This section determines the pressure at which the mean nearest-neighbour distance of Sr3HfTi2O9 (P4/mmm) equals 2.0999 Å to within 0.0030 Å, using SevenNet-0 calculations in SevenNet 0.13.0. Calculations can be carried out only at 0, 4, 8, 12 and 16 GPa.

Starting at 0 GPa, the calculation returns 2.1446 Å.

The current value is too high. It is known that pressure usually brings the atoms closer together. The search therefore moves to 8 GPa, which yields 2.1148 Å.

A linear estimate from the last two runs gives about 12.0 GPa. Since 12 GPa is the nearest available setting, it is used next, yielding 2.1018 Å.

The target, 2.0999 Å, is thus reached within the tolerance after three runs.